At which pressure does the elastic constant C12 of V (bcc) come to 149 GPa, within 2 GPa? This was determined from PET-OMAD-S calculations in UPET. Within this study, runs can be made at 0, 3, 6 and 12 GPa and at no other setting.

The first run, at 0 GPa, gives 136 GPa. 6 GPa was tried next, because the first run, made at the end of the range of settings, gave a value that was too low and left candidates on one side only. It gave 152 GPa. With the target bracketed by 0 GPa and 6 GPa, a run at the intermediate setting 3 GPa yields 144 GPa. The search ended without a match. Although the target of 149 GPa falls between the results for 3 GPa and 6 GPa, which are adjacent settings, both lie outside the tolerance. Of the two, 6 GPa comes closest (152 GPa). A straight line between them reaches the target at roughly 4.9 GPa.